The task is to find, among 11 crystals that contain antimony, a crystal whose band gap is 0.7 eV to within 0.1 eV. Candidates are computed one by one with G0W0@PBE in VASP. The geometries used here come from an earlier relaxation with r2SCAN. The mean atomic mass is already known for every candidate and is listed below.

| candidate | structure | mean atomic mass (u) |
|---|---|---|
| Al3SbAsP | Imm2 | 51.4 |
| InAlSb2 | P3m1 | 96.3 |
| OsSb2 | Pnnm | 144.6 |
| AlIn3SbAsP2 | Cm | 78.8 |
| Al3SbAs2 | P3m1 | 58.8 |
| Na3Sb | P6_3/mmc | 47.7 |
| Sr2YSbO6 | Fm-3m | 48.2 |
| AlGa2SbAs2 | Imm2 | 73.0 |
| ZrTiCo2Sb2 | P-4m2 | 83.4 |
| Al5GaSb2P4 | Cm | 47.7 |
| Sr2GaSbO6 | Fm-3m | 46.3 |

In earlier results for crystals that contain antimony, candidates with a higher mean atomic mass have mostly had a smaller band gap, which points the search in a useful direction. Our first choice is Al5GaSb2P4. Its band gap is 1.4 eV. The value exceeds the target, so we turn to a crystal with a higher mean atomic mass. For Al3SbAs2, at 58.8 u, the result is 1.3 eV. That is too high, so next we take a crystal with a higher mean atomic mass: AlGa2SbAs2, whose mean atomic mass is 73.0 u. It gives 1.2 eV. Fitting a straight line to the last two results gives a mean atomic mass of about 144.0 u for the target. The best match left is OsSb2, with 144.6 u, and it gives 0.8 eV. The search is therefore over: this crystal meets the requirement.